Calculations with PBEsol in VASP 6.6.1 were run to find the pressure that brings the volume per atom of LiBSe2 (Cm) to 14.371 Å³, within 0.200 Å³. Only the following settings are available for the runs: 0, 5, 10 and 15 GPa.

The first run, at 0 GPa, gives 19.285 Å³. So far the value is too high. Since pressure lowers the volume per atom, the next setting lies on the side that corrects this, and 5 GPa gives 16.587 Å³. The last two runs, joined by a straight line, point to about 9.1 GPa. Taking the nearest setting, 10 GPa, gives 15.283 Å³. A straight line through the last two runs reaches the target at about 13.5 GPa. The nearest available setting is 15 GPa, which gives 14.369 Å³. That is close enough to 14.371 Å³, so the search stops after four runs.